# Finding the pressure that gives Co4B3 (C2/c) a chosen density

This search uses PBEsol in the unnamed code to find the pressure at which Co4B3 (C2/c) reaches a density of 8.087 g/cm³ within 0.010 g/cm³. The available settings are 0, 2.5, 5, 7.5 and 10 GPa. Any answer therefore has to be one of these values.

At 0 GPa, the starting point, the calculation yields 7.920 g/cm³.
The result so far is too low. Since pressure raises the density, the next setting should lie on the side that corrects this, so we ran 5 GPa, which gave 8.056 g/cm³.
We are closer but not there yet. Continuing in the same direction to 7.5 GPa, we find 8.120 g/cm³.
Neither 5 GPa nor 7.5 GPa gives a result within the tolerance, although the target of 8.087 g/cm³ lies between them and they are neighbours among the available settings. We therefore take 5 GPa as the closest, with 8.056 g/cm³. If the result changed linearly between the two, the target would be reached at about 6.2 GPa.